The goal is a crystal with a minimum direct gap of 2.72 eV. A deviation of up to 0.20 eV is accepted. There are 14 crystals of space group C2/m that contain oxygen to choose from. We calculate them one by one with r2SCAN in VASP. Before these calculations, the structures were relaxed with a different method, PBE. We already know the mean atomic mass of every candidate. The values are listed here.

```
candidate,mean atomic mass (u)
Mg4SiGeO8,23.28
Mg4ZnO5,24.26
TiGe3O8,32.81
Mg2As2O7,28.22
AlBiO3,56.79
Pb6Se5O,137.84
YTaO4,55.64
Pb6Te5O,158.10
Pb6S5O,118.29
BaTi2O5,39.13
Ge2N2O,37.85
LiNbO3,29.57
Ti3Bi4O12,61.66
ZrHfO4,55.62
```

Earlier work on crystals of space group C2/m that contain oxygen shows a trend. A higher mean atomic mass mostly comes with a smaller minimum direct gap. The next candidate is chosen with this in mind.

1. First comes Pb6Te5O. Its result is 0.93 eV.
2. The value falls short of the target. A lower mean atomic mass is called for. Pb6S5O has 118.29 u and gives 0.65 eV.
3. The result for Pb6S5O moved away from the target. This goes against the rule of thumb. So the mean atomic mass is not all that counts. The search goes on. Since the result is too low, AlBiO3 comes next. Its mean atomic mass of 56.79 u is lower. The calculation gives 1.82 eV.
4. The result is too low. We turn to a lower mean atomic mass and choose LiNbO3 (29.57 u). It yields 4.09 eV.
5. The last two results suggest, on a straight line, a mean atomic mass of about 46.00 u. So BaTi2O5 comes next, with 39.13 u. It gives 2.80 eV.

The crystal matches the target within the tolerance. The search ends.